# Finding a given volume per atom among crystals of space group P-43m

This entry searches 10 crystals of space group P-43m for one whose volume per atom is 14.2 Å³ to within 0.6 Å³. Candidates are calculated one after another with PBE, using the unnamed code. The mean atomic mass of every candidate is already known and is listed below.

\begin{tabular}{lr}
\hline
candidate & mean atomic mass (u) \\
\hline
Al3InAs4 & 61.9 \\
ZnBe3Se4 & 51.0 \\
AlH5 & 5.3 \\
BiO5 & 48.2 \\
Al3GaSb4 & 79.7 \\
Ga4AsP3 & 55.8 \\
Zn4SO3 & 42.7 \\
Mg3BeTe4 & 74.0 \\
Cd3HgSe4 & 106.7 \\
Be4TeSe3 & 50.1 \\
\hline
\end{tabular}

Within crystals of space group P-43m, previous results suggest that a higher mean atomic mass usually comes with a larger volume per atom, so the mean atomic mass serves as a guide.

The crystal Ga4AsP3 comes first, and its volume per atom turns out to be 21.5 Å³.

That is too high, so a crystal with a lower mean atomic mass is chosen next: Zn4SO3, whose mean atomic mass is 42.7 u. It gives 14.0 Å³.

This result lies within the tolerance, and the crystal is the one sought.